Finding the biaxial strain in the (001) plane at which the density of PdPtSi2 (Pmn2_1) is 9.43 g/cm³, within 0.01 g/cm³, took several PBE calculations in SIESTA 5.4.2, which I describe below. Runs are possible only at 0, +1, +2 and +3 %, so that is the set of settings to choose from.

At 0 %, the first calculation came out at 9.70 g/cm³. Since the value was too high and stretching a crystal usually lowers its density, the sensible next step was +1 %. It gave 9.61 g/cm³. From a linear estimate based on the last two runs, the target should lie near +3.0 %, so I went to the nearest available setting, +3 %, and got 9.42 g/cm³. Since this lies within the tolerance, the search was complete after three runs.